Search over shear strain between [1-100] and [11-20] for a set mean nearest-neighbour distance in W2TeSe3 (P-3m1)

For W2TeSe3 (P-3m1), the question is which shear strain between [1-100] and [11-20] gives a mean nearest-neighbour distance of 2.5909 Å, to within 0.0010 Å. It is answered with rVV10 calculations in the unnamed code. Only the following settings can be calculated: 0, +1.8, +3.6 and +5.4 %.

The first run, at 0 %, gives 2.6101 Å. Too high at the first, end-of-range setting. That leaves settings on one side only. The next, +1.8 %, gives 2.6034 Å.

By a linear estimate the target lies at about +5.2 %. The nearest setting is +5.4 %, and it returns 2.5903 Å. That meets the target of 2.5909 Å within the tolerance, and the search stops after three runs.